# Adjusting the volume per atom of ZnCO3 (R-3c) by varying the biaxial strain in the (0001) plane

The question here is which biaxial strain in the (0001) plane gives ZnCO3 (R-3c) a volume per atom of 9.26 Å³, to within 0.01 Å³. Calculations with r2SCAN, run in the unnamed code, are used to answer it. We can perform runs at -0.8, 0, +0.8 and +1.6 %, but at no other settings.

The first run, at 0 %, gives 9.34 Å³. The value so far is too high. Since stretching a crystal usually gives it more volume, the next run moves to -0.8 %, which gives 9.27 Å³. That is within the tolerance, and no further run is needed.